We have been working through 9 crystals that contain tungsten to find one with a minimum direct gap of 1.0 eV, within 0.1 eV, by calculating the minimum direct gap of each candidate in turn with r2SCAN+rVV10 in VASP 6.6.1. The table below lists the mean nearest-neighbour distance of the candidates, taken from calculations carried out earlier.

| candidate | structure | mean nearest-neighbour distance (Å) |
|---|---|---|
| W2Se3S | P3m1 | 2.49 |
| W3MoTe8 | Imm2 | 2.73 |
| WMo3Te7Se | P3m1 | 2.69 |
| WO3 | P-42_1m | 1.79 |
| W2TeSe3 | P3m1 | 2.57 |
| WTeSe | P-6m2 | 2.63 |
| WTe2 | P6_3/mmc | 2.72 |
| WTe2 | R3m | 2.72 |
| W3MoS8 | Imm2 | 2.40 |

The selection was guided by the trend seen earlier for crystals that contain tungsten, in which a larger mean nearest-neighbour distance mostly comes with a smaller minimum direct gap.

A first calculation, for W3MoS8, yielded a minimum direct gap of 1.7 eV. The result was too high. We therefore chose a candidate with a larger mean nearest-neighbour distance, W3MoTe8 with 2.73 Å, and obtained 1.0 eV. The search therefore stopped with this crystal as the one being looked for.